Target: a degree of spin polarisation near the Fermi level of 63.0 %, within 3.0 %, among 9 crystals that contain silver. Candidates were calculated one by one with PBEsol in GPAW.

Earlier calculations give the mean nearest-neighbour distance of each candidate:

| candidate | structure | mean nearest-neighbour distance (Å) |
|---|---|---|
| Ti3Ag5 | P4/mmm | 2.788 |
| Co3NiCu3Ag | P-6m2 | 2.485 |
| Mn3Cu5Ag2 | P4/mmm | 2.577 |
| AlCoAg | P3m1 | 2.513 |
| FeAg3 | Pmm2 | 2.733 |
| KVAg2F6 | Fm-3m | 2.170 |
| NiAg | R-3m | 2.661 |
| CaCoAgAs2 | I-4m2 | 2.627 |
| Y2CoAg | P4/mmm | 2.930 |

Among earlier results for crystals that contain silver, those with a larger mean nearest-neighbour distance mostly have a lower degree of spin polarisation near the Fermi level, which guides the choice here.

The first candidate is AlCoAg, with a degree of spin polarisation near the Fermi level of 44.4 %. Too low. A smaller mean nearest-neighbour distance should help, so Co3NiCu3Ag (2.485 Å) comes next, giving 61.8 %. This is the crystal sought, so the search ends here.